## Adjustment of strain along [0001] under uniaxial stress to reach the required minimum direct gap of Ge3N4 (P6_3/m)

The task was to find the strain along [0001] under uniaxial stress at which the minimum direct gap of Ge3N4 (P6_3/m) reached 3.262 eV, within 0.006 eV. This was determined with GLLB-SC calculations in GPAW. The structures were not relaxed in these runs. They had been relaxed earlier with PBE. The available runs covered 0, +0.8, +1.6 and +2.4 %, and nothing in between or beyond.

Run one was done at 0 % and gave 3.280 eV.

The initial setting was at one end of the range, and the result was too high. All remaining candidates lay on one side of it. The next run used +0.8 % and gave 3.250 eV.

The search ended without a match. 0 % and +0.8 % were adjacent settings whose results bracketed 3.262 eV, yet both fell outside the tolerance. +0.8 % came closest at 3.250 eV, and a straight line between the two results reached the target at roughly +0.48 %.